Among 10 crystals that contain carbon, the aim is to find one whose elastic constant C33 is 509.8 GPa, within 20.0 GPa. Each candidate is calculated in turn with PBEsol using VASP.

For each candidate, the volume per atom is already known from earlier calculations:

| candidate | structure | volume per atom (Å³) |
|---|---|---|
| Hf2TiC3 | I4/mmm | 11.5 |
| K2PdC2 | P-3m1 | 23.5 |
| Si2GeC3 | P3m1 | 10.9 |
| Nb2CN | P4/mmm | 10.7 |
| CaCO3 | R-3c | 12.2 |
| ZrSiCN | P4/mmm | 11.0 |
| ZrHfC2 | P4/mmm | 12.5 |
| VMoC | P3m1 | 11.4 |
| NbMoC2 | P4/mmm | 10.6 |
| LaB2C2 | P4/mbm | 11.3 |

In earlier results for crystals that contain carbon, volume per atom and elastic constant C33 have mostly moved in opposite directions, a larger volume per atom going with a lower elastic constant C33. This helps decide which candidate to try.

First, VMoC is calculated. Its elastic constant C33 is 477.2 GPa. The value falls short of the target. Next is Nb2CN, which has a smaller volume per atom (10.7 Å³), and it gives 703.5 GPa. Since the value is too high, the search turns to a larger volume per atom, choosing LaB2C2 (11.3 Å³). It gives 225.1 GPa. Too low, so Si2GeC3 is tried next, with a smaller volume per atom of 10.9 Å³. Its result is 509.0 GPa. This is the crystal the search was looking for, found after four runs.